Out of 12 crystals that contain vanadium, we want the one with a density of states near the Fermi level of 0.726 states/eV per atom, within 0.020 states/eV per atom. Calculations use PW91 in VASP and treat one candidate at a time. Keep in mind that the geometries come from a PBEsol relaxation carried out beforehand.

The table lists the mean atomic mass of the candidates, which is known in advance.

```
candidate                 mean atomic mass (u)
VAlAsN (P3m1)                               42
VBiSe4 (Cmmm)                               96
ZrVSiGe (Pmm2)                              61
Ti3VSi4 (Pmmm)                              38
V2SeO2 (I4/mmm)                             43
VSe (NiAs type)                             65
V2Cu3Ir3 (P-4m2)                           109
VCr3B3C (Amm2)                              31
VPdSi (P4/nmm)                              62
Ti2TaVC4 (C2/m)                             47
SrVO3 (cubic perovskite)                    37
VSe (wurtzite)                              65
```

Earlier results for crystals that contain vanadium show that those with a higher mean atomic mass mostly have a higher density of states near the Fermi level. We use this to decide which candidate to try next. The first candidate is Ti3VSi4, and its density of states near the Fermi level comes out as 0.626 states/eV per atom. With the value too low, the next choice is Ti2TaVC4, which has a higher mean atomic mass of 47 u and gives 0.373 states/eV per atom. This is a step in the wrong direction: Ti2TaVC4 moved away from the target even though the mean atomic mass suggested otherwise. We carry on. As the value falls short of the target, the next candidate is chosen with a higher mean atomic mass. This is VBiSe4 (96 u), which yields 0.739 states/eV per atom. This is the crystal that meets the target of 0.726 states/eV per atom, so the search is complete.